We determine the biaxial strain in the (0001) plane at which the elastic constant C33 of ZnO (wurtzite) reaches 222 GPa to within 2 GPa, using PBEsol calculations performed with Quantum ESPRESSO. Runs could be performed exclusively at -1, -0.5, 0, +0.5 and +1 %, and no intermediate settings were considered.

The first run, at -1 %, gives 236 GPa. A result that is too high at the outermost setting leaves only one direction open. The subsequent run therefore used 0 %, for which the value was 216 GPa. From a linear estimate through the last two points, the target is expected near -0.30 %. We therefore run at -0.5 %, the closest available setting, and obtain 226 GPa. The target of 222 GPa lies between the results for -0.5 % and 0 %, which are neighbouring settings, but neither result falls within the tolerance. The closer of the two is -0.5 %, at 226 GPa. Linear interpolation between them reaches the target at approximately -0.30 %.